Search for the pressure that sets the change in volume per atom of La2TiFeS6 (Fm-3m)

This section searches for the pressure that gives La2TiFeS6 (Fm-3m) a change in volume per atom of −3.0 %, with a tolerance of 0.2 %. All runs use PET-OMAD-S, as implemented in UPET. The available settings are limited to 1.5, 3, 4.5 and 6 GPa.

The search begins at 1.5 GPa, with a result of −1.4 %.

Settings on only one side remain after the first run, at an extreme setting, returned a value that is too high. Running 3 GPa next gives −3.0 %. The target value −3.0 % is reached within the tolerance, which ends the search.